**Matching a required shear modulus within crystals of space group Imm2 that contain selenium**

Among 11 crystals of space group Imm2 that contain selenium, I looked for one with a shear modulus of 30.2 GPa to within 0.6 GPa, running Stillinger-Weber in LAMMPS 22 Jul 2025 on one candidate after the other.

For each candidate, the volume per atom from earlier calculations is as follows.

| candidate | volume per atom (Å³) |
|---|---|
| CdHg2Te2Se | 31.73 |
| Zn5TeSe3S | 23.45 |
| Zn5SeS4 | 20.51 |
| Hg3TeSeS | 28.77 |
| ZnCd2Se3 | 25.94 |
| Zn5Te4Se | 27.20 |
| Cd5Te4Se | 32.64 |
| Cd5Se4S | 27.09 |
| Cd5TeSe4 | 28.86 |
| ZnCd3SeS3 | 24.24 |
| Zn3CdHgSe5 | 24.72 |

For crystals of space group Imm2 that contain selenium, earlier results link a larger volume per atom to a lower shear modulus in most cases. This is used to pick the next candidate.

First up is Cd5TeSe4. Its shear modulus comes out at 28.1 GPa. Since the value falls short, a candidate with a smaller volume per atom comes next. That is Zn5Te4Se (27.20 Å³), which gives 24.6 GPa. Zn5Te4Se broke the rule of thumb and moved the result away from the target, so more than the volume per atom is involved. The search continues. To bring the value up, the next candidate has a smaller volume per atom: ZnCd3SeS3 (24.24 Å³). The result is 38.0 GPa. A linear estimate from the last two points places the target near a volume per atom of 25.96 Å³. The nearest candidate left is ZnCd2Se3 (25.94 Å³), which gives 30.2 GPa. That result is within the tolerance of the target, so this is the crystal the search was after.